Calculations with PBEsol in VASP are used to determine the strain along [1-100] under uniaxial stress at which Al6CoRu3 (P3m1) reaches a volume per atom of 14.86 Å³, allowing a deviation of 0.01 Å³. Calculations are available only at -0.5, 0, +0.5 and +1 %, so the answer can be given only in terms of these settings.

A first calculation at 0 % gives a value of 14.80 Å³.

The value obtained so far is too low, and since stretching a crystal usually gives it more volume, the next run was placed at +0.5 %, which gave 14.83 Å³.

Drawing a straight line through the two most recent runs places the target at roughly +1.00 %, so the next run is made at the nearest available setting, +1 %, and gives 14.86 Å³.

Since this agrees with the target of 14.86 Å³ within the tolerance, no further runs are needed.